**A target maximum zone-centre phonon frequency without LO shift among crystals that contain titanium**

This search goes through 11 crystals that contain titanium to find one with a maximum zone-centre phonon frequency without LO shift of 796 cm⁻¹, within 20 cm⁻¹. Candidates are calculated one by one with PBEsol, using VASP.

The mean atomic mass is known for all candidates and is given below.

\begin{tabular}{lrr}
\hline
candidate & structure & mean atomic mass (u) \\
\hline
SrTiO3 & R3c & 36.7 \\
Ti3Ru2Mo & P4/mmm & 73.6 \\
HfTi4N5 & Immm & 44.0 \\
Ti2NiMo & P4/mmm & 62.6 \\
Ti2N & P-31m & 36.6 \\
TiTaAlRu & P4mm & 89.2 \\
TiMoN2 & P4/mmm & 43.0 \\
BaCaTi2O6 & P4mm & 36.9 \\
TiBi & rock salt & 128.4 \\
SrTi2SnO6 & P4mm & 39.8 \\
TiRuCN & R3m & 43.7 \\
\hline
\end{tabular}

To decide which candidate to try, we use what is known about crystals that contain titanium. Earlier results show that those with a higher mean atomic mass mostly have a lower maximum zone-centre phonon frequency without LO shift.

First, SrTiO3 is calculated. The result is a maximum zone-centre phonon frequency without LO shift of 821 cm⁻¹. Too high. Following the rule of thumb, we pick SrTi2SnO6, with a higher mean atomic mass of 39.8 u. The result is 798 cm⁻¹. No further crystals need to be checked, because this result is within the tolerance. This crystal is the one that was looked for.